# Finding the pressure that gives ScH4NF4 (I4/mcm) a chosen band gap

Let's find the pressure at which the band gap of ScH4NF4 (I4/mcm) hits 6.054 eV, within 0.007 eV. We use SIESTA 5.4.2 with LDA for each run. Before any of this, the structures had already been relaxed with r2SCAN+D3(BJ). The settings we can run are 0, 2, 4 and 6 GPa, and those are the only ones available to us.

We begin at 0 GPa, which gives 5.948 eV. Starting at the edge of the available settings gave a value below what we want. Nothing lies past that edge, so the search can only continue inward, with 2 GPa. That run gives 6.011 eV. A straight line through the two most recent points crosses the target at about 3.4 GPa. Running at the nearest setting, 4 GPa, gives 6.054 eV. This is close enough to 6.054 eV, and we can stop after three runs.